The task is to locate the pressure for which the density of CdF2 (fluorite) equals 7.0 g/cm³, with a tolerance of 0.1 g/cm³. All runs use r2SCAN in GPAW 26.7.0. Because the runs were restricted to 0, 3, 6, 9 and 12 GPa, intermediate settings are not considered here.

The search begins at 0 GPa, where the result is 6.4 g/cm³. As the result is too low and pressure raises the density, the search moves to 6 GPa. That run gives 6.7 g/cm³. Drawing a straight line through the two most recent results puts the target near 12.0 GPa. The closest setting that can be used, 12 GPa, yields 7.0 g/cm³. In total three runs were needed, as this result falls within the tolerance.